**Adjusting biaxial strain in the (001) plane to reach a target in-plane stress in Si4Sn (I-4m2)**

At which biaxial strain in the (001) plane does the in-plane stress of Si4Sn (I-4m2) reach -2.335 GPa, within 0.300 GPa? We answer this with calculations using PBEsol in CP2K 2026.2. Only the following settings can be used in a run: -2, -1, +1 and +2 %.

The first run, at +1 %, gives 1.304 GPa.

The next run uses -1 % and gives -1.398 GPa. This choice follows from two facts: the value so far is too high, and more stretching needs more tensile stress.

A straight line through the last two runs reaches the target at about -1.7 %. The nearest available setting is -2 %, and it gives -2.897 GPa.

Settings -2 % and -1 % bracket the target of -2.335 GPa, yet both results lie outside the tolerance, and no setting exists between them. The best available result is therefore -2.897 GPa, obtained with -2 %. Drawing a straight line between the two results gives about -1.6 % as the point where the target would be reached.

The runs described in this section appear in the table below, in the order in which they were carried out.

| strain (%) | in-plane stress (GPa) |
|---|---|
| 1 | 1.304 |
| -1 | -1.398 |
| -2 | -2.897 |